Sought is the biaxial strain in the (100) plane at which ZrHfO4 (P-4m2) has a strain normal to the plane of 1.181 %, within 0.200 %. Calculations with WC in SIESTA 5.4.2 are used. Only -3, -1.5, +1.5 and +3 % are supported as settings for new runs.

The first run, at +3 %, gives −2.252 %. It is known that a crystal that is stretched in a plane usually gets thinner across it. With the current value too low, +1.5 % was therefore chosen next, and −1.137 % was obtained. A linear estimate from the last two runs puts the target near −1.6 %. At −1.5 %, the closest setting available, 1.197 % is obtained. With this, 1.181 % is matched within the tolerance after three runs, and the search is closed.